The task is to find, among 12 crystals of space group Pmm2, one with a mean nearest-neighbour distance of 2.64 Å, within 0.02 Å. Candidates are calculated one by one with optB88-vdW in SIESTA.

The mean atomic mass of each candidate is already known:

```
candidate    mean atomic mass (u)
Ge4Se3S                     69.94
ZrHfPb2O6                   78.01
AlIn5Sb2As4                 95.36
ZrHfSn2O6                   60.31
Cd4TeSe2S                   95.91
ZrHfGe2O6                   51.10
AlIn5As4P2                  80.23
KLaHf2O6                    63.10
CoBiSO2                     66.39
In2Cu2Ag3Au                109.66
AlCu6Pb                     76.93
YScIn2N4                    52.44
```

For crystals of space group Pmm2, a higher mean atomic mass mostly goes with a larger mean nearest-neighbour distance. We use this to pick the next candidate.

For AlCu6Pb, the first candidate, the calculation gives 2.57 Å. The last result is too low. So a crystal with a higher mean atomic mass is next: AlIn5As4P2, with 80.23 u. It gives 2.57 Å. Since the result is too low, the next candidate has a higher mean atomic mass. This is AlIn5Sb2As4, with 95.36 u. Its result: 2.65 Å. This crystal matches the target 2.64 Å. The search stops after three runs.